Search among crystals of three elements for a target band gap

The task is to find which of 10 crystals of three elements has a band gap of 3.43 eV, within 0.20 eV. The band gap is calculated for one candidate at a time, with AM05 in SIESTA. These calculations start from structures relaxed with LDA. Each candidate appears below with its known mean atomic mass.

\begin{tabular}{lr}
\hline
candidate & mean atomic mass (u) \\
\hline
ZnBe5O6 (Cm) & 17.20 \\
Ga3Sb2As (I-4m2) & 87.94 \\
AlIn3Sb4 (P-43m) & 107.31 \\
Si3SnO8 (Cmmm) & 27.58 \\
Sc2Si2O7 (C2/m) & 23.46 \\
Au2PdPt (P-6m2) & 173.86 \\
CoSb6Se2 (P-62m) & 105.27 \\
Rb3TaO8 (I-42m) & 47.11 \\
FeNi2Pt (Pmmm) & 92.08 \\
InAlSb2 (P-4m2) & 96.33 \\
\hline
\end{tabular}

Within crystals of three elements, the band gap is mostly smaller where the mean atomic mass is higher. This rule from earlier results directs the search.

ZnBe5O6 is calculated first. It gives 4.64 eV.

The result is too high. So the search turns to a higher mean atomic mass. The choice is Rb3TaO8, at 47.11 u. Its result is 3.36 eV.

The tolerance is met. The search ends after two runs.